The aim was to find the pressure at which ZnSnO3 (R32) has a lattice parameter a of 5.228 Å, to within 0.003 Å, using PBEsol calculations in the unnamed code. The available runs are restricted to 0, 2.5, 5 and 7.5 GPa, and intermediate settings were not computed.

We started at 0 GPa, which gives 5.270 Å. It is known that pressure usually shortens the lattice parameters. As the value so far is too high, the search turned to 2.5 GPa, where the result was 5.248 Å. A straight line through the last two runs reaches the target at about 4.8 GPa. The nearest available setting is 5 GPa, which gives 5.229 Å. The result falls within the tolerance, so no further runs are needed. In total the search took three runs.